## Search for a target maximum zone-centre phonon frequency without LO shift among crystals that contain lanthanum

The aim is to identify, among 11 crystals that contain lanthanum, a crystal whose maximum zone-centre phonon frequency without LO shift is 462 cm⁻¹ to within 10 cm⁻¹. Candidates are calculated one after another with MACE-MPA-0 using MACE.

The table below lists, for each candidate, the mean nearest-neighbour distance obtained in earlier calculations.

```
candidate,structure,mean nearest-neighbour distance (Å)
LaYO3,P3m1,2.34
LaYTa2O8,C2,1.99
La2Y2Al2O9,P3m1,2.16
LaScInBiO6,Pm,2.14
La3Al2CoO9,P4/mmm,2.07
LaYAl2O6,R32,2.00
LaNbAl2O7,Cmcm,1.90
La2Al8Mo,P4/mmm,2.87
NaLaO2,R-3m,2.50
LaSO,Cmce,2.30
LaSmCuO4,I4mm,2.19
```

In earlier results for crystals that contain lanthanum, the maximum zone-centre phonon frequency without LO shift was mostly lower when the mean nearest-neighbour distance was larger. This tendency is used to select among the candidates. The first candidate is LaSmCuO4, with a maximum zone-centre phonon frequency without LO shift of 482 cm⁻¹. To bring the result down, a crystal with a larger mean nearest-neighbour distance is chosen, namely LaSO at 2.30 Å, and it yields 468 cm⁻¹. This value lies within the tolerance, which identifies the crystal sought. The search stops after two runs.